### Search among point defects in crystals that contain silicon for a given substitution energy

One candidate at a time, PET-OMat-S calculations in UPET give the substitution energy of 14 point defects in crystals that contain silicon, until one reaches 0.9 eV within 0.1 eV.

The change in volume per atom of each candidate is known from earlier calculations:

| candidate | crystal structure | defect | change in volume (%) |
|---|---|---|---|
| Si7Ge | P-43m | P-doped, cell of 32 atoms | -1.1 |
| SrSi2 | P4_132 | La-doped, cell of 48 atoms | -0.4 |
| La2CuAgSi2 | P-6m2 | In-doped, cell of 24 atoms | 1.0 |
| SiGe2 | Cmcm | As-doped, cell of 24 atoms | 1.1 |
| CeCo2Si2 | I4/mmm | Y-doped, cell of 25 atoms | -0.7 |
| Si4Ge3C | P-43m | Al-doped, cell of 32 atoms | 0.6 |
| W4Si5Ge3 | Amm2 | Al-doped, cell of 24 atoms | -0.1 |
| Si3GeSnC3 | P3m1 | Pb-doped, cell of 32 atoms | 1.2 |
| TiPt6Si2 | P-6 | As-doped, cell of 27 atoms | 1.2 |
| Si7Ge3 | R3m | Sb-doped, cell of 30 atoms | 1.7 |
| NiSi | Pnma | Al-doped, cell of 32 atoms | 0.4 |
| TaWSi2C4 | P3m1 | B-doped, cell of 32 atoms | 1.0 |
| SiGe2SnO8 | Imm2 | Al-doped, cell of 36 atoms | -0.1 |
| Ni8Si3Ge5 | Pm | Bi-doped, cell of 32 atoms | 3.0 |

In point defects in crystals that contain silicon, earlier results link a larger change in volume per atom mostly to a higher substitution energy. This trend guides which candidate comes next.

The substitution energy of As-doped SiGe2, the first candidate, comes out as 0.2 eV. This is too low, so a crystal with a larger change in volume per atom is next: Sb-doped Si7Ge3, at 1.7 %. It gives 0.9 eV. This is within tolerance of the target, 0.9 eV, so this crystal is the one sought. The search took two runs.